**Films that contain indium: screening by electron affinity**

For 9 films that contain indium, the question is which one has an electron affinity of 3.567 eV within 0.020 eV. Runs use PBEsol+D3(BJ) with SIESTA, one crystal at a time. The crystal structures were relaxed beforehand with r2SCAN. The following values of band gap come from earlier calculations on the candidates.

```
candidate          crystal structure    film  band gap (eV)
AlIn2P2N(11-20)                 P3m1   3.8 Å          1.916
Al2GaInSb2P2(010)                 Cm   4.1 Å          1.652
Al2InSb3(100)                   Imm2   4.4 Å          1.451
In5Sb2AsP2(11-20)                R3m   8.7 Å          0.970
In5Sb2P3(100)                   Imm2   4.3 Å          1.605
InCdSbS(11-20)                   R3m  11.0 Å          0.951
AlIn2Sb3(100)                  I-4m2   4.5 Å          1.172
GaInS3(11-20)                    R3c   6.4 Å          1.176
Ga2InSb3(100)                  I-4m2   8.9 Å          0.569
```

Among films that contain indium, a larger band gap has mostly gone with a smaller electron affinity in earlier results. The choice of the next candidate relies on this, within films that contain indium only.

First candidate: Ga2InSb3(100), giving 3.867 eV. Too high: the search moves to a larger band gap, choosing InCdSbS(11-20) (0.951 eV). The result is 3.921 eV. InCdSbS(11-20) does not follow the rule of thumb, and the band gap evidently is not all that matters. The search goes on. The next candidate, GaInS3(11-20), has a larger band gap of 1.176 eV and gives 4.812 eV. Contrary to the rule of thumb, GaInS3(11-20) moves the result away from the target, which shows that the band gap is not the only factor. The search continues. The next candidate, AlIn2P2N(11-20), has a larger band gap of 1.916 eV and gives 3.561 eV. This matches the target of 3.567 eV within the tolerance, so the crystal is the one looked for.